Effective electron mass of crystals of three elements and selection of a candidate

For 11 crystals of three elements, the task is to find one whose effective electron mass equals 0.48 mₑ within 0.03 mₑ, by calculating the effective electron mass of single candidates in GPAW 26.7.0 with PBE.

The following values of minimum direct gap were taken from earlier calculations on the candidates.

```
candidate          minimum direct gap (eV)
YTlS2 (R-3m)                           2.5
SnPb3Te4 (P4/mmm)                      0.4
NaGe3P3 (Pmc2_1)                       1.4
ZnCd3Te4 (P-43m)                       0.7
KNa2S3 (Amm2)                          1.6
Al2InSb3 (I-4m2)                       0.6
Zn3Te2S (Cm)                           0.6
ZrSiO4 (P321)                          4.7
TaNbSe5 (Pmn2_1)                       0.7
HfSiO4 (P2_1)                          4.7
Al3InSb4 (Amm2)                        0.7
```

For crystals of three elements, earlier results indicate that the effective electron mass is mostly larger where the minimum direct gap is larger. The candidates are chosen on this basis. NaGe3P3 was calculated first and yielded 0.40 mₑ. Being below the target, the result points to a larger minimum direct gap. For KNa2S3 (minimum direct gap 1.6 eV), the calculation gave 0.50 mₑ. With this result inside the tolerance, the search among the crystals was concluded after two runs.